For AlAs (zinc blende), the task is to tune the pressure until the volume per atom is 22.82 Å³ to within 0.03 Å³. The calculations were done with r2SCAN in GPAW. Only 0, 0.5, 1, 1.5 and 2 GPa are available as settings for the runs, so intermediate values can't be checked directly.

The first run, at 0 GPa, gives 22.94 Å³.

The value so far is too high. Since pressure lowers the volume per atom, the next setting to try is 1 GPa, which gave 22.65 Å³.

The linear estimate from the last two runs is about 0.41 GPa. I used the nearest available setting, 0.5 GPa, and got 22.80 Å³.

That's within the tolerance, so the search is done.

Below is the full list of runs, in the same order as they were carried out.

| pressure (GPa) | volume per atom (Å³) |
|---|---|
| 0 | 22.94 |
| 1 | 22.65 |
| 0.5 | 22.80 |